**Search for a prescribed net spin moment per atom among crystals of four elements**

This search identifies, among 12 crystals of four elements, a crystal whose net spin moment per atom equals 0.209 μB within 0.050 μB, calculating one candidate at a time (PBEsol, FLEUR).

From earlier calculations, the candidates have the following densities of states near the Fermi level:

| candidate | DOS within 0.2 eV of the Fermi level (states/eV per atom) |
|---|---|
| Sr2VReS6 (Fm-3m) | 0.5 |
| SrFeNO2 (P4/mmm) | 0.4 |
| TiNbAl3Co (Amm2) | 0.8 |
| MnFe3NiPt3 (P2/m) | 0.8 |
| Mn2CoCuGe2 (P-6m2) | 0.7 |
| HfRuPb2O6 (C2/m) | 0.3 |
| LaFeAsO (P4/nmm) | 0.5 |
| CoNi3PdPt3 (P-4m2) | 1.2 |
| FeCoNiPd (Pmmm) | 0.7 |
| MnFeNi3Pt3 (P-4m2) | 0.8 |
| MnCoNi5Au (Pmmm) | 1.2 |
| SrFeSiO2 (P4/mmm) | 0.5 |

For crystals of four elements, earlier results link a higher density of states near the Fermi level mostly to a larger net spin moment per atom. This guides the selection.

We start with Mn2CoCuGe2, whose net spin moment per atom comes out as 0.891 μB. This is too high, so a crystal with a lower density of states near the Fermi level follows: SrFeNO2 (0.4 states/eV per atom), giving 0.395 μB. A straight line through the last two results puts the target at a density of states near the Fermi level of about 0.3 states/eV per atom. Of the remaining candidates, HfRuPb2O6 (0.3 states/eV per atom) comes nearest and gives 0.200 μB. This crystal fulfils the requirement, and the search is complete after three runs.